**Adjustment of pressure to reach a target volume per atom in Ta2O5 (I4/mmm)**

The search concerns Ta2O5 (I4/mmm) and asks which pressure brings its volume per atom to 18.913 Å³, within 0.040 Å³. The answer is obtained from PBEsol calculations in GPAW 26.7.0. Calculations are available only at 0, 2, 4 and 6 GPa.

Initially, a run is made at 6 GPa. It returns 18.175 Å³.

The value obtained so far is too low. Since pressure lowers the volume per atom, the next setting is 2 GPa, which gives 18.645 Å³.

A straight line through the two most recent results suggests the target near -0.3 GPa. The closest available setting is at 0 GPa, and there the value is 18.895 Å³.

The value is thus close enough to the target of 18.913 Å³, and the search concludes.

For reference, all runs are collected in the table below in chronological order.

| pressure (GPa) | volume per atom (Å³) |
|---|---|
| 6 | 18.175 |
| 2 | 18.645 |
| 0 | 18.895 |